For Si2C3 (I-4m2), we search for the strain along [001] under uniaxial stress that gives a mean nearest-neighbour distance of 1.818 Å, with a tolerance of 0.001 Å. The calculations use CHGNet 0.3.0 in the chgnet package. Runs can only be done at the following settings: -2.4, -1.2, 0, +1.2 and +2.4 %.

At 0 %, our first calculation gives 1.816 Å. A value that is too low has to be corrected, and because stretching a crystal usually moves its atoms apart, the correction means going to +1.2 %. That run gives 1.818 Å. This value is close enough to the target, and we stop after two runs.